The question was which of 12 crystals of four elements came to a band gap of 4.70 eV, within 0.20 eV. Candidates were calculated one after the other with optB88-vdW in VASP. Before these runs, the structures had been relaxed using r2SCAN+D3(BJ). Before the runs, the mean atomic mass of all candidates was available, as follows.

| candidate | structure | mean atomic mass (u) |
|---|---|---|
| SnH9C3Br | P2_1/m | 17 |
| NaHf2HO5 | Cm | 51 |
| TaWMo2S8 | Imm2 | 68 |
| TaMoSeS3 | P3m1 | 75 |
| SnH9C3Cl | P2_1/m | 14 |
| AlB3AsN3 | Pmm2 | 22 |
| SeC2S2N2 | Pnma | 28 |
| La2SeCl2F2 | R-3m | 67 |
| Al2Ga6TeSe7 | P3m1 | 72 |
| Zr2Hf3Se7S3 | P3m1 | 91 |
| InB3AsN3 | Pmm2 | 33 |
| GaIn2Se2S2 | P3m1 | 74 |

The next candidate was chosen using earlier results for crystals of four elements, in which a higher mean atomic mass mostly came with a smaller band gap.

Run 1 was on TaWMo2S8. The band gap came to 0.00 eV. To bring the value up toward the target, a lower mean atomic mass was tried: SnH9C3Cl, at 14 u, which gave 4.65 eV. That matched the target of 4.70 eV within the tolerance, and the search among crystals stopped here.